Calculations with r2SCAN in VASP were used to locate the biaxial strain in the (010) plane at which the in-plane stress of HfTa2V2C5 (Immm) came to 9.60 GPa, within 1.00 GPa. Only the settings -1.6, -0.8, +0.8 and +1.6 % were available for the calculations.

The starting point was -0.8 %, with a result of -6.08 GPa. The value obtained so far was too low. Since more stretching needs more tensile stress, the search moved to +0.8 %, which gave 5.43 GPa. A linear estimate from the last two runs placed the target near +1.38 %. The run at +1.6 %, the closest available setting, yielded 10.26 GPa. The target of 9.60 GPa was thus met within the tolerance, and no further runs were made.